Biaxial strain in the (0001) plane as a route to a target band gap in BN (P-6m2)

Task: find the biaxial strain in the (0001) plane that gives BN (P-6m2) a band gap of 4.01 eV, within 0.01 eV. The answer comes from LDA calculations done in Elk. The crystal structures were relaxed beforehand with r2SCAN+rVV10. Runs can only be done at 0, +1, +2 and +3 %.

The first setting is 0 %, and it gives 4.17 eV. The first run used a setting at one end of the range, and its result was too high. Only settings on one side of it remain. The next run uses +2 % and gives 4.06 eV. Drawing a straight line through the last two results puts the target near +2.9 %. The next run is at +3 %, the nearest setting available, and gives 4.01 eV. This result is close enough to the target, so no further run is needed.